Goal: among 13 crystals of space group Pnma, find one whose volume per atom is 25.15 Å³ within 0.60 Å³. Calculations use PBE+U in VASP 6.6.1, one crystal at a time.

Known values of the mean atomic mass for the candidates:

```
candidate  mean atomic mass (u)
EuAl2Sb4                     99
NaMnAsO4                     31
CaCoSiO4                     27
GdCu5Pt                      96
SrGdCuSe3                    91
CoSO4                        26
NaMnPO4                      25
GdTlO2                       98
Mg2CoO3F                     25
MnPO4                        25
NiTeO3                       47
MnSnBO4                      35
NaMnNO4                      22
```

We use a trend from earlier results for crystals of space group Pnma: where the mean atomic mass is higher, the volume per atom is mostly larger. First candidate: EuAl2Sb4, with 30.36 Å³. Too high. Next is SrGdCuSe3, whose mean atomic mass is lower, at 91 u. The result is 25.40 Å³. That is the crystal we were after. The search ends.